The question addressed here is the biaxial strain in its plane needed for the mean nearest-neighbour distance of TaSnSe4 (single layer) to reach 2.631 Å within 0.001 Å. It is answered by PBEsol calculations run in VASP. Calculations are available only at 0, +1.2, +2.4 and +4.8 %.

Beginning at 0 %, the calculation returns 2.623 Å. It is known that stretching a crystal usually moves its atoms apart. Given a result that is too low, the search continued with +2.4 %, which gave 2.631 Å. The result is close enough to 2.631 Å to lie within the tolerance, so the search stops here.